Using rev-vdW-DF2 in VASP, I searched for the pressure that gives Si4Ge3Sn4C5 (P3m1) a lattice parameter a of 3.38 Å, within 0.01 Å. Only the settings 0, 1.5, 3 and 6 GPa can be calculated here.

The run at 0 GPa comes first and gives 3.45 Å. The last result was too high. Since pressure usually shortens the lattice parameters, the target lies toward 1.5 GPa, and that run gave 3.43 Å. A linear estimate gives about 5.3 GPa. The nearest setting to that is 6 GPa, where the result is 3.38 Å. With this, the search is done. The result is within the tolerance, and it took three runs.

All runs mentioned so far are summarized below, in the order they were done.

| pressure (GPa) | a (Å) |
|---|---|
| 0 | 3.45 |
| 1.5 | 3.43 |
| 6 | 3.38 |